At which biaxial strain in the (010) plane does the minimum direct gap of MgSiN2 (Pna2_1) come to 4.056 eV, within 0.020 eV? This is found out here by a series of calculations with PBEsol, carried out in GPAW. The choice of settings is limited, since a run can be set up only at 0, +1, +2 and +3 %.

A value of 4.502 eV is found in the first run, which is made at 0 %. A value that is too high was found at the first setting, which lies at the edge of the available range. All remaining candidates are on one side of it. +2 % is therefore chosen, and the result is 4.218 eV. From the last two runs, a straight line gives about +3.1 % for the target. The closest available setting, +3 %, is chosen, and 4.059 eV is found. The required accuracy has been reached, and the search is finished with three runs.